Among 11 crystals of space group P3m1 that contain platinum, the workflow searches for one with a volume per atom of 13.1 Å³ within 0.2 Å³. The volume per atom is obtained from PBE calculations in VASP, one candidate at a time.

The mean atomic mass of each candidate is already known and is listed below.

| candidate | mean atomic mass (u) |
|---|---|
| NiPt4Ge5 | 120.2 |
| AlCoPt | 93.7 |
| Pt7SiGe | 162.9 |
| Fe2NiPt | 91.4 |
| PdPt2Mo3Si3 | 96.5 |
| CoPtAsI | 114.0 |
| FeCoNi9Pt | 69.8 |
| FeCoPt | 103.3 |
| AlCuPt | 95.2 |
| AgPt2Ru | 149.8 |
| NiPtRu2 | 114.0 |

For crystals of space group P3m1 that contain platinum, earlier results indicate that the volume per atom is mostly larger where the mean atomic mass is higher. The search uses this to decide which candidate to try.

1. The first crystal to be calculated is PdPt2Mo3Si3, and the result is 17.6 Å³.
2. The result is above the target. The search therefore moves to a crystal with a lower mean atomic mass, FeCoNi9Pt (69.8 u), which gives 11.4 Å³.
3. To bring the value up, the next candidate should have a higher mean atomic mass. The choice is AlCoPt, at 93.7 u, which gives 13.5 Å³.
4. By a straight line through the two latest results, the target lies near a mean atomic mass of 89.1 u. So next is Fe2NiPt, at 91.4 u: 13.0 Å³.

This value matches 13.1 Å³ within the tolerance, so this crystal is the one that was looked for.